### Determination of the strain along [001] under uniaxial stress at which ZrTaSi2 (P2_1/m) attains a target volume per atom

The aim is to find the strain along [001] under uniaxial stress at which the volume per atom of ZrTaSi2 (P2_1/m) equals 15.915 Å³ to within 0.007 Å³. Calculations were performed with PBEsol in VASP 6.6.1. The computed settings are restricted to -2.4, -1.6, -0.8 and 0 %.

The search starts at 0 %, with a result of 16.059 Å³. The result is too high. The side of the next step is fixed by the fact that stretching a crystal usually gives it more volume, and the run at −1.6 % gave 15.960 Å³. A linear estimate based on the last two runs gives about −2.33 %. Of the available settings, −2.4 % is closest. It yields 15.911 Å³. The deviation from the target of 15.915 Å³ is within the tolerance, and the search ends after three runs.